**Tuning the in-plane stress of Ni8Si7Ge (Pm) by changing the biaxial strain in the (100) plane**

Suppose we need the in-plane stress of Ni8Si7Ge (Pm) to be 3.3 GPa, to within 0.3 GPa. At which biaxial strain in the (100) plane does that happen? Calculations with SevenNet-0 in SevenNet can tell us. For this question, the allowed settings are -3, -1.5, +1.5 and +3 %. A run at any other setting is not possible.

Starting at -3 %, the result is -3.4 GPa. So far the value is too low. Since more stretching needs more tensile stress, the next setting should lie on the side this points to, so we try -1.5 %. It gives -1.7 GPa. A straight line through the last two runs reaches the target at about +2.9 %. The nearest available setting is +3 %, which gives 3.1 GPa. Here the result matches the target of 3.3 GPa within the tolerance, and the search ends.